# Exercise: the biaxial strain in the (001) plane that gives SiGeN2O (Cc) a chosen band gap

Problem: for SiGeN2O (Cc), which biaxial strain in the (001) plane brings the band gap to 6.137 eV within 0.020 eV? Each trial is a PBE0@PBE calculation in GPAW. All crystal structures had first been relaxed with PBE. The available settings are limited to -3, -1.5, 0, +1.5 and +3 %.

The first run, at 0 %, gives 5.956 eV.

The value is below the target, but one point gives no direction. A second run at +1.5 % gives 5.693 eV.

A linear estimate gives about -1.0 %. The nearest setting that can be run is -1.5 %. It gives 6.084 eV.

Still short of the target in the right direction, we move further to -3 %. It yields 6.144 eV.

Answer: -3 %, which gives 6.144 eV. Four runs were needed in all.